## Finding the biaxial strain in the (010) plane that gives TaW5Mo2 (Pm) a chosen volume per atom

At which biaxial strain in the (010) plane does the volume per atom of TaW5Mo2 (Pm) reach 15.961 Å³, within 0.040 Å³? Calculations with PBEsol in the unnamed plane-wave code answer this. Runs can only be done at -2, -1, 0, +1 and +2 %.

Starting at 0 %, the calculation gives 15.798 Å³. So far the result is too low. It is known that stretching a crystal usually gives it more volume. This points to +1 % as the next setting, which gives 15.979 Å³. This is within the tolerance, and the search ends after two runs. If one interpolates between the runs, exactly 15.961 Å³ falls at about +0.90 %.